In this part we want to find the pressure at which the density of Zn6Te2Se3S (P3m1) reaches 5.489 g/cm³, within 0.020 g/cm³. To answer this we ran calculations with PW91 in VASP. Our choice was restricted to the settings we could actually run, which were 0, 1.5, 3 and 4.5 GPa.

The first run, at 0 GPa, gives 5.095 g/cm³. So far the value is too low. We know that pressure raises the density, so the next step was 1.5 GPa, which gave 5.233 g/cm³.

The linear estimate from the last two runs is about 4.3 GPa. We used 4.5 GPa, the nearest available setting, which gives 5.476 g/cm³. That lies within the tolerance of the target, so no more runs are needed.